## The effective hole mass of crystals that contain selenium and the search for a match

There are 13 crystals that contain selenium to choose from. We want one with an effective hole mass of 0.408 mₑ, give or take 0.030 mₑ. Each candidate is calculated in turn with r2SCAN in VASP. The minimum direct gap of every candidate is already known from earlier calculations. Here they are.

| candidate | structure | minimum direct gap (eV) |
|---|---|---|
| Zn5Se2S3 | R3m | 2.04 |
| ZnCd3Te2Se2 | Amm2 | 0.90 |
| Cd8Te7Se | Pmm2 | 1.02 |
| MgAg2SnSe4 | I-42m | 0.44 |
| Zn2BeSe2S | Imm2 | 2.65 |
| Zn2Pb6Se5S3 | Pm | 0.99 |
| AlAgSeS | Cc | 2.11 |
| BeCd4Te3Se2 | Cm | 1.09 |
| Tl3SeO4F | I4/mcm | 3.34 |
| K3SeF | Pm-3m | 2.95 |
| Zn6Te2Se3S | P3m1 | 0.92 |
| BeCd2Te2Se | I-4m2 | 1.42 |
| Sr2CaSe3 | P-3m1 | 3.28 |

Among crystals that contain selenium, a larger minimum direct gap mostly goes with a larger effective hole mass, according to earlier results. The search uses this to pick the next candidate.

The first candidate is Zn6Te2Se3S. Its effective hole mass comes out at 0.311 mₑ.

The result is below the target. We turn to a crystal with a larger minimum direct gap: BeCd2Te2Se, at 1.42 eV. Its result is 0.270 mₑ.

The rule of thumb fails for BeCd2Te2Se. Its result lies further off. Clearly the minimum direct gap is not the only factor, so the search goes on. To bring the value up, we need a larger minimum direct gap. Zn5Se2S3 has 2.04 eV and gives 0.417 mₑ.

This crystal is the one that was sought, and the search stops.